# Matching a target minimum direct gap in ZrSeS (P-3m1) through the number of layers

The question is at which number of layers the minimum direct gap of ZrSeS (P-3m1) reaches 0.649 eV, within 0.030 eV. I answered it with calculations using PBE in VASP 6.6.1. Before these runs, all structures were relaxed with PBE+D3(BJ). The available runs are at 1, 2, 3 and 4 layers, and computing at any other setting was not possible.

The first run, at 3 layers, gives 0.726 eV.
That is too high, and one run doesn't show which way to go, so the second run is at 4 layers. It gives 0.653 eV.
Close enough: the result is within tolerance, and two runs were needed in total.